# The biaxial strain in the (10-10) plane at which MgCdSn2O6 (R3) attains a prescribed density

This section seeks the biaxial strain in the (10-10) plane for which MgCdSn2O6 (R3) attains a density of 6.32 g/cm³, allowing a deviation of 0.01 g/cm³. The density is calculated with PBEsol using VASP. Runs were possible at -0.75, 0, +0.75 and +1.5 % only, and the discussion below is confined to these settings.

As a starting point, the calculation at 0 % gives 6.43 g/cm³. At +0.75 %, the calculation gives 6.38 g/cm³. This setting was selected because the preceding value was too high and because stretching a crystal usually lowers its density. A straight line through the last two results reaches the target at about +1.65 %. The nearest available setting is +1.5 %, which gives 6.32 g/cm³. With 6.32 g/cm³ at +1.5 %, the target of 6.32 g/cm³ is met, and the search ends after three runs.